### Search among point defects in crystals that contain selenium for a given change in volume per atom

Among 16 point defects in crystals that contain selenium, one with a change in volume per atom of 1.109 %, within 0.100 %, is to be found. Candidates are calculated one at a time with PBE+D3(BJ) in VASP 6.6.1.

Values of distance to the site's neighbours from earlier calculations are given for each candidate in the table below.

\begin{tabular}{lrrr}
\hline
candidate & crystal structure & defect & mean distance to neighbours (Å) \\
\hline
ZrSnSeS3 & P3m1 & In-doped, cell of 24 atoms & 2.620 \\
SnSeS & P3m1 & Cl-doped, cell of 27 atoms & 2.805 \\
TiPd4Te6Se4 & P3m1 & 16.7\% I & 2.838 \\
MoSe2 & P6\_3/mmc & Te-doped, cell of 24 atoms & 2.697 \\
VWSe2S2 & P-6m2 & P-doped, cell of 24 atoms & 2.328 \\
In4TeSe2S & P3m1 & P-doped, cell of 32 atoms & 2.519 \\
Sn2TeSeS2 & P3m1 & Sb-doped, −2\% biaxial strain in the (0001) plane, cell of 24 atoms & 2.963 \\
In2TeSe & R3m & Sb-doped, cell of 28 atoms & 2.824 \\
Se & P3\_221 & 5.56\% Te & 2.626 \\
WMoSe3S & P3m1 & P-doped, −2\% biaxial strain in the (0001) plane, cell of 24 atoms & 2.417 \\
ZrHfSeS3 & Pm & P-doped, cell of 24 atoms & 2.557 \\
Mo4SeS7 & Pm & 14.3\% As & 2.536 \\
WMoSe4 & P-6m2 & I-doped, cell of 24 atoms & 2.759 \\
WMo3Se2S6 & P3m1 & Br-doped, cell of 36 atoms & 2.619 \\
VMoSe2S2 & P-6m2 & 12.5\% Cl & 2.443 \\
Ga4SeS3 & P3m1 & Br-doped, −2.4\% biaxial strain in the (0001) plane, cell of 32 atoms & 2.657 \\
\hline
\end{tabular}

Previous results for point defects in crystals that contain selenium indicate that a larger distance to the site's neighbours mostly comes with a larger change in volume per atom. Candidates were chosen with this in mind. The search starts with P-doped WMoSe3S, for which a change in volume per atom of −1.752 % is obtained. The value lies below the target. A larger distance to the site's neighbours is therefore sought, and I-doped WMoSe4, at 2.759 Å, gives 1.044 %. The target of 1.109 % is met by this crystal. The search is complete after two runs.